At which strain along [010] under uniaxial stress does the minimum direct gap of Al2O3 (C2/m) reach 8.42 eV, within 0.01 eV? Runs with GLLB-SC in GPAW answer this. The calculations start from structures already relaxed with LDA. The choice is limited to -1.6, -0.8, 0, +0.8 and +1.6 %, since calculations are possible at these settings and at no others.

Starting at 0 %, the result is 8.48 eV. The value is too high. One run gives no direction, so the next run is at +1.6 %, giving 8.35 eV. Drawing a straight line through the last two results puts the target near +0.74 %. The run at +0.8 %, the nearest setting, gives 8.42 eV. This is within the tolerance. The search is complete after three runs.